Mean nearest-neighbour distance of MoSe2 (single layer) as a function of share of Se replaced by S

At which share of Se replaced by S does the mean nearest-neighbour distance of MoSe2 (single layer) reach 2.424 Å, within 0.005 Å? Calculations with PBE in GPAW answer this. We can run the calculation at 0, 33.3, 66.7, 83.3 and 100 % only.

We begin at 100 % and get 2.413 Å.

The first value was too low, and it came from an end setting. Only one direction is open. The next run uses 83.3 % and gives 2.426 Å.

That is close enough. The search took two runs.